### A worked search: matching a target band gap among crystals that contain aluminium

Using LDA in CP2K, we calculate the band gap of one candidate at a time, looking among 12 crystals that contain aluminium for one that gives 2.5 eV within 0.2 eV. Before these calculations, the crystal structures had been relaxed with a different method, PBEsol. Each candidate's mean atomic mass is known in advance and appears in the table.

| candidate | mean atomic mass (u) |
|---|---|
| ScAl2Ga3N6 (P3m1) | 32.68 |
| AlB2N3 (Cmc2_1) | 15.10 |
| AlFeCo2 (Cmmm) | 50.17 |
| MnCr3AlGa (P4mm) | 51.27 |
| Al2SiGeO7 (Cm) | 24.24 |
| Sc3AlN4 (I4/mmm) | 27.23 |
| AlInSbAs (P3m1) | 84.62 |
| Y3AlGaN5 (Cm) | 43.35 |
| Sc3Zn2AlO8 (R-3m) | 30.04 |
| Al4GaIn3 (Pm) | 65.26 |
| Al3GaO6 (R3) | 24.67 |
| Al2GaInN4 (R3m) | 36.82 |

When we look at earlier results for crystals that contain aluminium, a higher mean atomic mass tends to go with a smaller band gap. That gives us a sensible way to choose.

The first candidate is Al2SiGeO7, and its band gap comes out as 3.6 eV. The result is above the target. Following the rule of thumb, we move to a higher mean atomic mass and choose ScAl2Ga3N6 (32.68 u), which gives 2.6 eV. After two runs, we have our answer: ScAl2Ga3N6, with 2.6 eV, meets the target of 2.5 eV.